Search among 14 crystals that contain phosphorus for a mean nearest-neighbour distance of 2.5269 Å, within 0.0400 Å. Each candidate is calculated separately with r2SCAN+D3(BJ), using VASP 6.6.1.

Known in advance for every candidate: the mean atomic mass.

```
candidate    structure  mean atomic mass (u)
Ga3SbAsP          Imm2                    73
Al2InAsP4         P3m1                    46
AlB2P3           P-3m1                    24
AlB7P8            Pmm2                    22
AlPSe4            I222                    62
InB5P2N4          Amm2                    24
CsAg2PS4         I-42m                    63
Al4Sb3As3P4        R3m                    59
GaB3PN3           Pmm2                    22
Al2SbP           P-4m2                    52
InP           wurtzite                    73
GaIn2As2P        I-4m2                    80
Ga2PN             P3m1                    46
NbPS4               Cm                    42
```

The choice is guided by earlier results for crystals that contain phosphorus: in these, a higher mean atomic mass mostly comes with a larger mean nearest-neighbour distance. First candidate: GaB3PN3, with 1.5462 Å. The last result is too low, so the next candidate has a higher mean atomic mass: GaIn2As2P, with 80 u. It gives 2.5079 Å. This crystal meets the target 2.5269 Å within the tolerance, so it is the one sought. The search ends after two runs.